At which share of Br replaced by Cl does the maximum zone-centre vibration frequency of BiBrO (P4/nmm) reach 470.71 cm⁻¹, within 0.90 cm⁻¹? I answer this with PBE+D3(BJ) calculations in VASP 6.6.1. I can only run the calculations at 0, 25, 50, 75 and 100 %, so the answer must be picked from these settings.

At 50 %, the first result is 481.65 cm⁻¹.

Too high, but from one point I do not know which way to move. A second run at 100 % gives 489.55 cm⁻¹.

The last step went the wrong way, so I try 0 %, on the other side. This gives 470.74 cm⁻¹.

This is within the tolerance of the target, so I stop here after three runs.